Target: a density of 4.8 g/cm³, within 0.2 g/cm³. Candidates: 9 crystals of space group P4mm that contain oxygen. Each is calculated in turn with PET-OMAD-S in UPET. The mean atomic mass is known for all candidates and is given here.

\begin{tabular}{lr}
\hline
candidate & mean atomic mass (u) \\
\hline
HfSnPb2O6 & 81 \\
WTeO6 & 51 \\
NaNbO3 & 33 \\
TiSnPb2O6 & 68 \\
BaSrTi2O6 & 42 \\
Ti2SnPbO6 & 52 \\
ZrSnPb2O6 & 72 \\
ReMoO6 & 47 \\
KNbO3 & 36 \\
\hline
\end{tabular}

Among crystals of space group P4mm that contain oxygen, those with a higher mean atomic mass mostly have a higher density. The search uses this.

1. The search starts with BaSrTi2O6. The result is 5.7 g/cm³.
2. Above the target. A lower mean atomic mass is needed, so NaNbO3 comes next, with 33 u. Its result is 4.4 g/cm³.
3. By a straight line through the two latest results, the target lies near a mean atomic mass of 36 u. KNbO3 is closest among the rest, at 36 u, and gives 4.7 g/cm³.

This is the one that was looked for, with the target of 4.8 g/cm³ met.